Determination of the biaxial strain in the (0001) plane at which Ga2O3 (R-3c) attains a specified density

A value of the biaxial strain in the (0001) plane is sought for which Ga2O3 (R-3c) has a density of 6.07 g/cm³, within 0.02 g/cm³. The density is calculated with PET-OMat-S using UPET. Calculations are available only at the settings -2.4, -1.2, 0, +1.2 and +2.4 %.

A first calculation is made at 0 %, with the result 6.16 g/cm³. A value that is too high has been obtained up to this point. Given that stretching a crystal usually lowers its density, the next run is made at +2.4 %. The result is 5.98 g/cm³.

The last two runs, joined by a straight line, put the target at roughly +1.2 %. The run is made at +1.2 %, the nearest available setting, and gives 6.07 g/cm³. The target of 6.07 g/cm³ is thus reached within the tolerance, and the search ends here.

The runs described above are listed below in the order in which they were carried out.

```
strain (%)  density (g/cm³)
0                      6.16
2.4                    5.98
1.2                    6.07
```